**Finding the pressure that gives LiCuCl2 (R-3m) a chosen effective hole mass**

At which pressure does the effective hole mass of LiCuCl2 (R-3m) reach 1.316 mₑ, within 0.020 mₑ? Calculations with LDA in FLEUR answer this. The crystal structures were relaxed beforehand with r2SCAN, a different method from the one used for these values. Calculations are available only at the following settings: 0, 3, 6, 9 and 12 GPa.

We start at 0 GPa and obtain 1.704 mₑ. Since the first run already sat at one end of the range of settings and its value was too high, the remaining candidates all lie on one side of it. Of these, 6 GPa comes next, and it gives 1.362 mₑ.

We are closer now, though not yet there, so we go on in the same direction to 9 GPa. This gives 1.254 mₑ. The results for 6 GPa and 9 GPa enclose the target of 1.316 mₑ. These two settings are neighbours, so there is nothing in between to try, and neither result lies within the tolerance. The closest result is the one for 6 GPa, namely 1.362 mₑ. On a straight line between the two, the target corresponds to roughly 7.3 GPa.